Calculations with HSEsol in VASP 6.6.1 are used, one candidate at a time, to find which of 15 crystals of two elements has a minimum direct gap of 3.49 eV to within 0.20 eV. Structural relaxation had already been done with PBEsol, and the calculations use those structures.

Each candidate's mean atomic mass is known in advance, as the following table shows.

| candidate | structure | mean atomic mass (u) |
|---|---|---|
| TiO2 | P2_1/c | 26.6 |
| Si5Ge3 | Amm2 | 44.8 |
| WO3 | ReO3 type | 58.0 |
| AlN | NiAs type | 20.5 |
| SbO2 | C2/c | 51.3 |
| SiC | R3m | 20.0 |
| HgH2 | rutile | 67.5 |
| SiS2 | I-42d | 30.7 |
| HgS | wurtzite | 116.3 |
| InBr | Cmcm | 97.4 |
| SrTe | rock salt | 107.6 |
| SiO2 | Fd-3m | 20.0 |
| CO2 | P3_221 | 14.7 |
| MgO | wurtzite | 20.2 |
| CaCl2 | fluorite | 37.0 |

For crystals of two elements, earlier results indicate that a higher mean atomic mass usually comes with a smaller minimum direct gap. The search uses this as a guide.

With SrTe as the first candidate, the result is 3.16 eV.

With the value too low, InBr follows, having a lower mean atomic mass of 97.4 u. It gives 1.40 eV.

Against the rule of thumb, InBr lands further from the target, which shows that mean atomic mass alone does not decide the outcome. The search goes on. Next comes HgH2, chosen for its lower mean atomic mass of 67.5 u because the last result was too low, and it yields 3.54 eV.

This crystal is therefore the one that was sought.